## Determination of the biaxial strain in the (001) plane that sets the density of FeNi6Pt (Pmm2)

The aim is to find the biaxial strain in the (001) plane at which FeNi6Pt (Pmm2) has a density of 11.16 g/cm³, within 0.01 g/cm³. The density is calculated with PBEsol in VASP. Runs are possible only at the following settings: 0, +0.5, +1 and +1.5 %.

The first run, at 0 %, gives 11.22 g/cm³. The current value is too high. Since stretching a crystal usually lowers its density, the next run moves to +0.5 %, which gives 11.16 g/cm³. That lies within the tolerance, so no further run is needed. Total: two runs.